## Surface energy of films with (11-20) faces: search for a target value

The task is to find which of 11 films with (11-20) faces has a surface energy of 0.542 J/m², within 0.030 J/m². The surface energy is calculated for one candidate at a time with PET-OMat-S+D3(BJ) in UPET. Values of mean nearest-neighbour distance for each candidate, from earlier calculations, are listed below.

| candidate | crystal structure | film | mean nearest-neighbour distance (Å) |
|---|---|---|---|
| AlInSe3(11-20) | R3c | 6.6 Å | 2.4797 |
| AgBiS2(11-20) | R-3m | 4.1 Å | 2.4146 |
| Hf2P2S(11-20) | P-3m1 | 7.5 Å | 2.4250 |
| Ca2TeSe(11-20) | R3m | 4.7 Å | 2.8043 |
| AlAs(11-20) | wurtzite | 10.0 Å | 2.4392 |
| GaAlP2(11-20) | R3m | 5.8 Å | 2.3382 |
| CdHgS2(11-20) | P3m1 | 6.2 Å | 2.4815 |
| La2ZnP2Te(11-20) | P-6m2 | 9.2 Å | 2.5644 |
| Al2Ga3P5(11-20) | R3m | 3.9 Å | 2.3057 |
| NaSbTe2(11-20) | R-3m | 4.4 Å | 2.8667 |
| Cd4HgS5(11-20) | R3m | 6.3 Å | 2.4974 |

Earlier results for films with (11-20) faces show that those with a larger mean nearest-neighbour distance mostly have a lower surface energy. This guides the choice of candidates.

The first candidate is Al2Ga3P5(11-20). Its surface energy comes out as 0.894 J/m².

Since the value is above the target, Cd4HgS5(11-20) is chosen next for its larger mean nearest-neighbour distance of 2.4974 Å. It yields 0.543 J/m².

With 0.543 J/m², Cd4HgS5(11-20) meets the target. No further candidates are calculated.